### Finding a given mean nearest-neighbour distance among crystals of space group P-3m1

Goal: a mean nearest-neighbour distance of 2.873 Å, within 0.070 Å, among 15 crystals of space group P-3m1. Method PBE+D3(BJ), program CP2K 2026.2, one crystal per run.

Candidates with their known mean atomic mass:

| candidate | mean atomic mass (u) |
|---|---|
| In3Ag2 | 112.04 |
| Mg6SeSO4 | 26.74 |
| GaInCu2O4 | 46.95 |
| Bi3Te2S | 152.37 |
| BaLi2S2 | 43.07 |
| In2SeS2 | 74.55 |
| CaCd2P2 | 65.37 |
| CaH2O2 | 14.82 |
| BaCd2Sb2 | 121.13 |
| ZnH2O2 | 19.88 |
| LaAl2Pb2 | 121.45 |
| CaCd2Sb2 | 101.68 |
| SrCd2Sb2 | 111.19 |
| Zn6SeSO4 | 47.28 |
| LaZn2Al2 | 64.73 |

The choice of candidates relies on earlier results for crystals of space group P-3m1, in which a higher mean atomic mass has mostly come with a larger mean nearest-neighbour distance.

1. Start with CaH2O2: 1.256 Å.
2. Below target, so higher mean atomic mass next: BaCd2Sb2, mean atomic mass 121.13 u, gives 3.019 Å.
3. Linear estimate: mean atomic mass about 112.33 u. Closest remaining candidate In3Ag2 (112.04 u): 2.872 Å.

Accepted as the crystal looked for. Total: three runs.